We calculate the mean nearest-neighbour distance of CaSi (Cmcm) with PET-OMAD-S in UPET at several values of the biaxial strain in the (001) plane until it equals 2.746 Å within 0.001 Å. Runs can be made at -0.8, 0, +0.8 and +1.6 % only.

Start at 0 %, which gives 2.740 Å.

The value is too low. Since stretching a crystal usually moves its atoms apart, the next setting is +0.8 %, which gives 2.746 Å. The result is close enough to 2.746 Å, so the search is complete after two runs.